The strain normal to the plane of LaCoO3 (R-3c) as a function of the biaxial strain in the (0001) plane

We seek the biaxial strain in the (0001) plane at which LaCoO3 (R-3c) has a strain normal to the plane of -0.078 %. A deviation of 0.030 % is accepted. The strain normal to the plane is calculated with PET-OMat-S, using UPET. The choice of setting is limited. A run can be made at -1, -0.5, +0.5 and +1 % only.

The search starts at -1 %, which gives 0.348 %.

The current value is too high. We recall that a crystal that is stretched in a plane usually gets thinner across it. This points to +0.5 % as the next setting, and the calculation gives -0.098 %.

That value falls within the tolerance, and the search stops here.

By interpolation, the setting for exactly -0.078 % is about +0.433 %.